The question is which pressure gives TiAlBi2O6 (P4/mmm) a density of 8.43 g/cm³, within 0.01 g/cm³. Runs at several settings with PBE in VASP 6.6.1 answer it. For reference, the available settings are 0, 1.5, 3 and 6 GPa, and no others.

Starting at 0 GPa, the calculation gives 8.30 g/cm³.
So far the result is too low, and pressure raises the density. The search therefore continues with 3 GPa, and the value becomes 8.43 g/cm³.
This falls within the tolerance, so the search is complete.